The target is a minimum direct gap of 1.23 eV for Mg2Ge (antifluorite), with a tolerance of 0.01 eV. We vary the thickness of a film with (111) faces and calculate each setting with r2SCAN in VASP. Keep in mind that calculations can be run only at 3.7, 7.3, 11 and 14.7 Å, so the answer has to be one of these settings.

A first run at 14.7 Å yields 1.31 eV. Because the first run already sat at the end of the range and came out too high, every remaining setting lies on one side of it. We therefore continued with 11 Å and obtained 1.27 eV.

We moved in the right direction, but not far enough. The next run is at 7.3 Å, further on, and gives 1.22 eV. Since this is within the tolerance, we stop here.